The target was a density of 6.74 g/cm³ for BiSBr (Pnma), within 0.02 g/cm³, reached by varying the biaxial strain in the (010) plane. The calculations used PBE+D3(BJ) in CP2K 2026.2. Runs were possible only at -2, -1, 0, +1 and +2 %.

Run 1 was made at 0 % and gave 6.56 g/cm³.

The last value came out too low. As stretching a crystal usually lowers its density, the appropriate side was clear, and -2 % produced 6.73 g/cm³. This was within the tolerance, and the search for 6.74 g/cm³ ended after two runs.